Calculations with PBE in VASP are used to find the strain along [100] under uniaxial stress that brings the density of Mn3CuAu2Sn2 (Amm2) to 10.552 g/cm³, within 0.006 g/cm³. Calculations can be done at -1, 0, +1 and +2 % and at no other setting.

The first run, at 0 %, gives 10.515 g/cm³. It is known that stretching a crystal usually lowers its density. With the current value too low, the search continues at −1 %, which yields 10.550 g/cm³. The result lies close enough to 10.552 g/cm³, so the search stops after two runs.